### Screening of crystals of four elements for a set maximum zone-centre phonon frequency without LO shift

Among 14 crystals of four elements, a crystal with a maximum zone-centre phonon frequency without LO shift of 194.2 cm⁻¹, within 20.0 cm⁻¹, is sought. Each maximum zone-centre phonon frequency without LO shift comes from a MACE-MPA-0 calculation in MACE 0.3.16, done one candidate after another. Earlier calculations give the mean nearest-neighbour distance for each candidate, as listed below.

```
candidate            mean nearest-neighbour distance (Å)
LuIn2BiO6 (P-3m1)                                   2.17
Y2TaN3O (Immm)                                      2.07
SrAg4PbO4 (C2)                                      2.15
SrIn2SbP (P6_3mc)                                   2.86
KLaC2O6 (C2/m)                                      1.57
K2NbBiO6 (R3)                                       2.17
NbCo2MoSi2 (Pmn2_1)                                 2.38
AgSnBO4 (I-4)                                       1.69
ZrTiMoC (P6_3mc)                                    2.33
ScInPdPt (F-43m)                                    2.86
Zr4Ti3VSi8 (Pm)                                     2.52
Cd2Hg2TeS3 (P3m1)                                   2.63
GaIn2AsN2 (Imm2)                                    2.13
ScAlIn2N4 (C2/m)                                    2.19
```

The choice is guided by earlier results for crystals of four elements: those with a larger mean nearest-neighbour distance mostly have a lower maximum zone-centre phonon frequency without LO shift.

1. Starting with KLaC2O6, the maximum zone-centre phonon frequency without LO shift comes out as 1450.8 cm⁻¹.
2. SrIn2SbP follows, as its mean nearest-neighbour distance of 2.86 Å is larger and the last result was too high. The result is 201.2 cm⁻¹.

That value lies within the tolerance, and the search among crystals ends here after two runs.